Ti2NbN3 (I4/mmm): the biaxial strain in the (001) plane needed for a target volume per atom

This search finds the biaxial strain in the (001) plane that gives Ti2NbN3 (I4/mmm) a volume per atom of 9.87 Å³, within 0.02 Å³. Each run is a PBEsol calculation in Quantum ESPRESSO. The accessible settings are limited to 0, +0.75, +1.5 and +2.25 %.

A first calculation at +2.25 % returns 10.09 Å³. The value so far is too high. Since stretching a crystal usually gives it more volume, the next run uses +0.75 %, which gives 9.86 Å³. This matches the target within the tolerance. The search ends here, after two runs. Exactly 9.87 Å³ would follow at about +0.815 %, by interpolation between the runs.